The question was at which pressure MgAg (CsCl type) would have a lattice parameter a of 3.3153 Å, to within 0.0100 Å. Calculations with PBE+D3 in CP2K were used to answer it. Runs were possible only at the settings 0, 4, 8, 12 and 16 GPa, so the calculations were limited to these values.

The first run, at 0 GPa, gave 3.3457 Å.

At this point the value was too high. From physics, pressure usually shortens the lattice parameters. Following this, 4 GPa was run next and gave 3.2737 Å. The search ended without a suitable setting. The target of 3.3153 Å lay between the results for 0 GPa and 4 GPa, which are neighbouring settings, but neither result was within the tolerance. The closer one was 0 GPa, with 3.3457 Å, and a straight line between the two results reached the target at about 1.7 GPa.